PBEsol calculations in VASP 6.6.1 are used to identify, among 9 crystals of space group P1, a crystal whose formation energy equals −0.90 eV/atom within 0.10 eV/atom. One candidate is calculated at a time.

The volume per atom of each candidate, as known from earlier calculations, is listed in the following table.

| candidate | volume per atom (Å³) |
|---|---|
| ZrSi2GeO8 | 17.2 |
| NaLi7HfO6 | 9.4 |
| Al4In2WO12 | 10.3 |
| TiSiGe2N4O2 | 14.0 |
| Si10Ge5Pb | 21.8 |
| ZrHf3SiCN2 | 13.9 |
| Ge2SnPbBi4Te10 | 32.7 |
| ZnBePb2As4 | 24.7 |
| Nb2AsP | 16.3 |

The choice of candidates is guided by earlier results for crystals of space group P1, in which those with a larger volume per atom mostly show a higher formation energy.

For TiSiGe2N4O2, chosen as the starting candidate, the formation energy is found to be −1.22 eV/atom. The value falls short of the target, so a candidate with a larger volume per atom is chosen. For Nb2AsP (16.3 Å³), −0.92 eV/atom is obtained. This crystal is therefore the one sought, and the search was ended after two runs.